# A target minimum direct gap among crystals that contain arsenic

Target: a minimum direct gap of 0.84 eV, within 0.10 eV. Candidates: 13 crystals that contain arsenic. Each is calculated in turn with mBJ in VASP. All geometries come from an earlier relaxation with PBEsol. Each candidate's mean atomic mass, known beforehand, is given below.

```
candidate    structure  mean atomic mass (u)
Al4As3P           Amm2                    45
InAsO4          I4_1/a                    42
Al3InAs3P           Pm                    56
Ag3AsSe3           R3c                    91
In4As3P           Amm2                    89
GaBAs2             R3m                    58
GaAl3As4            Pm                    56
Ca3AsN            Pnma                    42
Ga2In2SbAs3         Pm                    89
CuAsS2             R3m                    51
Ga4As3P           Amm2                    67
AlGaIn3As5          Cm                    82
BiAsO4          I4_1/a                    58
```

The choice is guided by earlier results for crystals that contain arsenic: where the mean atomic mass is higher, the minimum direct gap is mostly smaller.

First: InAsO4. Result: 3.58 eV. The last result is too high. A higher mean atomic mass points to In4As3P (89 u), which gives 0.79 eV. The search ends at In4As3P: 0.79 eV, after two runs.